The task is to find, among 10 crystals of space group C2 that contain selenium, a crystal whose mean nearest-neighbour distance is 2.43 Å within 0.01 Å. Calculations with PET-OMat-S in UPET 0.3.1 treat one candidate after another. The mean atomic mass of each candidate is already known and listed below.

| candidate | mean atomic mass (u) |
|---|---|
| MgHg3Ge2Se8 | 100.22 |
| ZnCd5Se6 | 91.77 |
| MgAl2Se2S2 | 42.90 |
| ZrSnSe2S2 | 72.00 |
| Zn4Te2SeS | 78.47 |
| Li2Al2SeS3 | 30.37 |
| Ga4Ag2As2Se3S | 76.12 |
| Zn4Hg2Te4SeS | 107.01 |
| Sc2GeTe2Se2 | 82.24 |
| Ge4Se5S3 | 65.13 |

The choice of candidate follows a pattern seen earlier for crystals of space group C2 that contain selenium. Where the mean atomic mass is higher, the mean nearest-neighbour distance is mostly larger as well.

1. For ZnCd5Se6, calculated first, the result is 2.65 Å.
2. The last value is too high. A lower mean atomic mass points to Ge4Se5S3, at 65.13 u, which gives 2.32 Å.
3. A straight line through the last two results puts the target at a mean atomic mass of about 74.01 u. Of the remaining candidates, ZrSnSe2S2 comes nearest, with 72.00 u, and it gives 2.47 Å.

No crystal meeting the condition was found in three runs. Taken together with the guiding rule, the results narrow the wanted mean atomic mass to the interval between 65.13 u and 72.00 u. The untried candidates all lie outside it, so the search ends. The closest value obtained was 2.47 Å, for ZrSnSe2S2.